## Finding the strain along [100] under uniaxial stress at which GeSnBi2Te5 (Cm) reaches a chosen volume per atom

Suppose we need GeSnBi2Te5 (Cm) with a volume per atom of 32.4 Å³, within 0.1 Å³. Which strain along [100] under uniaxial stress achieves this? Calculations with PBEsol in VASP will tell. Calculations are available only at the following settings: 0, +1.2, +2.4 and +3.6 %.

To start, we try +1.2 %, which gives 32.7 Å³.

Recall that stretching a crystal usually gives it more volume. The value so far being too high, the next run takes 0 %, and the result is 32.4 Å³.

This is within the tolerance, so the search ends.